For BeSe (zinc blende), I searched for the pressure that brings the lattice parameter a to 5.0589 Å ± 0.0100 Å. All runs used PBEsol in VASP. Calculations can be carried out at 0, 4, 8 and 12 GPa and at no other setting.

Starting point: 0 GPa, result 5.1345 Å.

So far the result is too high. It is known that pressure usually shortens the lattice parameters. On that basis I continued with 8 GPa, which gave 4.9904 Å.

The linear estimate from the two latest runs is 4.2 GPa. Taking the nearest setting, 4 GPa, I obtained 5.0563 Å.

The result lies within the tolerance of the target, so no further runs are needed.